This section determines the biaxial strain in the (001) plane for which the strain normal to the plane of Al4SnO8 (C2/m) is -0.9 % within 0.1 %. All runs use SevenNet-0 in SevenNet 0.13.0. Runs are available at -1.5, -0.75, +0.75 and +1.5 % and at no intermediate or further settings.

The run at -0.75 % is the first and gives 0.5 %.

The result so far is too high. Since a crystal that is stretched in a plane usually gets thinner across it, the next run used +1.5 %, which gave -0.9 %. This meets the target within the tolerance. The search stops here, with two runs made in total.